Runs with r2SCAN in VASP 6.6.1 were used to locate the biaxial strain in the (110) plane at which the density of ZrSiS (P4/nmm) equals 4.902 g/cm³ to within 0.009 g/cm³. Runs are restricted to the following settings: -0.8, 0, +0.8 and +1.6 %.

The first run, at +1.6 %, gives 4.778 g/cm³. So far the value is too low. The next setting follows from the fact that stretching a crystal usually lowers its density, which points to 0 %. Its result is 4.901 g/cm³. With this result inside the tolerance, the search is complete after two runs.